## Finding the biaxial strain in its plane that gives CdF2 (single layer) the film height I want

Which biaxial strain in its plane brings the film height of CdF2 (single layer) to 1.90 Å, within 0.01 Å, can be answered with PBE calculations in Quantum ESPRESSO, and that is what was done here. The choice is restricted to 0, +1, +2 and +3 %, since those are the only settings at which runs can be made.

At 0 %, the first result is 1.99 Å. The first run used the setting at the very end of the range, and its result was too high, so the search continued with the settings on the only side left, beginning with +1 %. It gave 1.94 Å. From a straight line through the last two runs, the target should be met at around +1.8 %. The closest setting is +2 %, and it gives 1.90 Å. That falls within the tolerance, so no further runs are needed.